For GaAs (zinc blende), the aim is a volume per atom of 23.74 Å³ within 0.05 Å³, reached by varying the biaxial strain in the (001) plane. The runs use GFN1-xTB in tblite 0.8.0. Calculations are available only at the settings -1.5, 0, +1.5 and +3 %.

The first run, at 0 %, gives 24.09 Å³.
Physical reasoning fixes the next step. The present value is too high, and stretching a crystal usually gives it more volume, so the search continues with -1.5 %, giving 23.72 Å³.
The setting -1.5 % satisfies the target, giving 23.72 Å³. In total, two runs were made.